Search over biaxial strain in the (001) plane for the in-plane stress of LuYTa2O8 (C2)

The question is which biaxial strain in the (001) plane brings the in-plane stress of LuYTa2O8 (C2) to −6.216 GPa, within 0.500 GPa. It is answered with MACE-MPA-0 in MACE. The data set covers -2.4, -1.2, +1.2 and +2.4 % and no other settings.

We start at +2.4 %. This gives 4.271 GPa. So far the result is too high. We know that more stretching needs more tensile stress. This points to −1.2 %, which gives −2.961 GPa. The last two runs give a linear estimate of about −2.8 %. The next run is at −2.4 %, the nearest available setting. It gives −6.216 GPa. The target is met at −2.4 %, with −6.216 GPa, after three runs.